We seek the biaxial strain in the (010) plane at which TiTaNb2O8 (Pm) attains a density of 6.490 g/cm³ to within 0.010 g/cm³, determining it through PBEsol calculations in VASP 6.6.1. Because runs can be performed only at -1.6, -0.8, 0, +0.8 and +1.6 %, the discussion that follows is confined to these settings.

At 0 %, the initial calculation yields 6.599 g/cm³.

The result so far was too high, and since stretching a crystal usually lowers its density, the next run used +0.8 %, which gave 6.546 g/cm³.

Drawing a straight line through the last two points suggests roughly +1.65 %, so the run is made at the nearest setting, +1.6 %, which yields 6.487 g/cm³.

Since this meets the target of 6.490 g/cm³ within the tolerance, the search ended here, having required three runs in all.